We search 11 crystals of space group P-4m2 that contain tin for a crystal whose Young's modulus is 88 GPa to within 7 GPa. Each candidate is calculated separately with MACE-MPA-0, using MACE.

From earlier calculations we already know the mean nearest-neighbour distance of every candidate, as the following table shows.

| candidate | mean nearest-neighbour distance (Å) |
|---|---|
| Ge3Sn | 2.54 |
| In2Ni2SnSb | 2.70 |
| Ge2SnPb | 2.69 |
| GaAu2Sn2Sb | 2.88 |
| InAu2Sn2Sb | 2.93 |
| NbSnC2 | 2.15 |
| In2Au2SnSb | 2.92 |
| Hf4Si2GeSnO16 | 1.81 |
| Si3Sn | 2.46 |
| ZrHfSi4Sn2O16 | 1.73 |
| Hf4TiSi2SnO16 | 1.82 |

For crystals of space group P-4m2 that contain tin, earlier results suggest that the Young's modulus is mostly lower where the mean nearest-neighbour distance is larger. We use this as a guide.

The search begins with Ge3Sn, for which the Young's modulus is 66 GPa. The result lies below the target, so we pick Si3Sn, whose mean nearest-neighbour distance of 2.46 Å is smaller. Its result is 84 GPa. This crystal meets the target within the tolerance, and no further candidates need to be checked.